## Selecting a crystal by density from among crystals that contain ruthenium

This workflow searches 11 crystals that contain ruthenium for a density of 9.685 g/cm³, accepting results within 0.200 g/cm³. Each candidate is calculated in turn with PBEsol in the unnamed plane-wave code. The candidates, with their known values of mean atomic mass, are as follows.

```
candidate	structure	mean atomic mass (u)
Ru2SiGe	P4/mmm	75.71
SrRuO3	Imma	47.34
FeRu5Sn6	C2/m	106.12
NbRu3	Cu3Au type	99.03
Al5Ru	Pmmm	39.33
NiRu	R-3m	79.88
RhRu	P4/mmm	101.99
Ru3MoSi2	P4/mmm	75.89
NbGaRhRu	P4mm	91.65
BaRuO3	P6_3/mmc	57.28
Ta4Cr3RuN4	I4mm	86.41
```

The search draws on a trend seen in earlier results for crystals that contain ruthenium, where a higher mean atomic mass mostly comes with a higher density.

The first candidate is RhRu, with a calculated density of 12.629 g/cm³. The result lies above the target. We therefore move to a lower mean atomic mass and try Ru3MoSi2 (75.89 u), which gives 9.732 g/cm³. This is the crystal the search was looking for, so it ends here.